I wanted to find the biaxial strain in the (001) plane at which Ti3WO8 (C2/m) has a volume per atom of 11.207 Å³, give or take 0.010 Å³, and used PET-OMat-S in UPET 0.3.1 to get there. Keep in mind that I can only compute at -1, 0, +1 and +2 %.

I started at 0 % and got 11.122 Å³.

So far the value is too low. We know that stretching a crystal usually gives it more volume, so the next setting I tried was +1 %. It gave 11.205 Å³.

This is close enough to 11.207 Å³, so no further runs were needed.